This search looks for the strain along [0001] under uniaxial stress giving SiGe3 (P-6m2) a minimum direct gap of 1.60 eV, with a tolerance of 0.02 eV. Each run is a PBE0 calculation in PySCF 2.15.1. These runs used structures relaxed previously with r2SCAN. The set-up allows -2, -1, 0, +1 and +2 % only, so any answer has to come from one of these.

The first run, at 0 %, gives 1.42 eV. That is too low, and one run does not show which way to go, so a second run is made at +1 %. It gives 1.51 eV. The last two runs, joined by a straight line, point to roughly +2.0 %. Running at +2 %, the nearest available, gives 1.60 eV. Inside the tolerance, so no further runs are needed. Three runs in all.